**Which of the crystals that contain hafnium has the wanted band gap**

The question was which of 13 crystals that contain hafnium reaches a band gap of 1.76 eV within 0.07 eV, and we answered it by calculating one candidate at a time with LDA in GPAW 26.7.0 with local orbitals. Before the calculations, the structures were relaxed with a different method, PBE+D3(BJ). For each candidate the mean atomic mass was known beforehand, as the table shows.

```
candidate	structure	mean atomic mass (u)
HfNbS4	P2/m	66.61
HfSeS	Cm	96.51
HfO2	CdI2 type	70.16
ZrHfSn2S8	P3m1	63.63
Hf2I3Br3	Pm	122.17
Hf3Se5S	Cm	106.93
ZrHfSe4	P2_1/m	97.60
HfSeS	C2/m	96.51
ZrHfTe2Se2	P2/m	113.81
ZrHfBr2N2	Pmm2	76.26
Hf3SeS5	P3m1	86.08
Hf4TeSeS6	Pm	92.74
HfTeS	P3m1	112.72
```

Since crystals that contain hafnium with a higher mean atomic mass have mostly shown a smaller band gap in earlier results, the candidates are chosen with this in mind.

The search began with Hf3Se5S, with a result of 0.20 eV.

As this falls short of the target, we moved to ZrHfBr2N2, a crystal with a lower mean atomic mass (76.26 u), which gives 1.76 eV.

The target, 1.76 eV, is thus matched within the tolerance, and the search ends with this crystal after two runs.